## Finding the pressure that gives LiNbO3 (R-3) its wanted lattice parameter c

We ask at which pressure the lattice parameter c of LiNbO3 (R-3) reaches 13.966 Å, within 0.050 Å, and answer this with calculations using AM05 in VASP. Runs are available at 0, 4, 8 and 12 GPa and at no other settings.

We begin at 0 GPa and obtain 14.370 Å.
The current result is too high, and pressure usually shortens the lattice parameters. The next run therefore uses 8 GPa and yields 13.695 Å.
A linear estimate places the target at about 4.8 GPa. Taking the nearest available setting, 4 GPa, we obtain 13.987 Å.
This is within the tolerance of the target value, so the search ends.